**A target formation energy among crystals that contain aluminium**

Which of 8 crystals that contain aluminium has a formation energy of -0.18 eV/atom, within 0.02 eV/atom? We calculate the formation energy for one candidate at a time with r2SCAN in the unnamed plane-wave code.

The table below shows the mean nearest-neighbour distance of each candidate, as found in earlier calculations.

| candidate | structure | mean nearest-neighbour distance (Å) |
|---|---|---|
| AlGa4Co5 | P4/mmm | 2.4578 |
| AlGaAu | R-3m | 2.6051 |
| AlSb | P4_2/mnm | 2.6607 |
| AlGa2Ag3S6 | P31m | 2.4217 |
| TiAlAg2 | P4mm | 2.7964 |
| Al3Ir5 | Cmmm | 2.5913 |
| AlIn2BN4 | Cm | 1.7930 |
| AlGa3Te2S4 | Cm | 2.3458 |

Earlier results on crystals that contain aluminium show mean nearest-neighbour distance and formation energy rising together in most cases. So a larger mean nearest-neighbour distance points to a higher formation energy.

Al3Ir5 is tried first. Its formation energy is -0.64 eV/atom. Since the value is too low, the next candidate has a larger mean nearest-neighbour distance. That is TiAlAg2, with 2.7964 Å. Its result is -0.15 eV/atom. We need to come down, so we choose AlSb, whose mean nearest-neighbour distance is smaller, at 2.6607 Å. This gives -0.19 eV/atom. This is the crystal we looked for.